## The density of crystals of three elements and the search for a match

Can one of 11 crystals of three elements reach a density of 2.15 g/cm³? A match within 0.20 g/cm³ counts. We test candidates one after another with SevenNet-l3i5, run in SevenNet. The table below gives the mean atomic mass of each candidate, which is known in advance.

```
candidate            mean atomic mass (u)
ZrHfN (Pmn2_1)                      94.57
MnNiBi2 (P-3m1)                    132.90
LiCuBr2 (P4/mmm)                    57.57
Ta5VN6 (P-62m)                      86.64
ZrCo4Mo (F-43m)                     70.48
Zn2Ga2O5 (P6_3/mmc)                 38.91
BaZn2As2 (I4/mmm)                   83.59
ZrTiC2 (P4/mmm)                     40.78
ZrSiO4 (P-3m1)                      30.55
InCu3O2 (R-3m)                      56.24
GaCu6Sn (Pmm2)                      71.21
```

The choice follows a trend seen in earlier results for crystals of three elements. In these crystals, the density mostly rises with the mean atomic mass. A higher mean atomic mass usually means a higher density. The first candidate is Ta5VN6. Its density comes out at 12.70 g/cm³. To bring the value down, we need a lower mean atomic mass. ZrSiO4 has 30.55 u and gives 2.21 g/cm³. The result is within the tolerance of the target value. This crystal is the answer.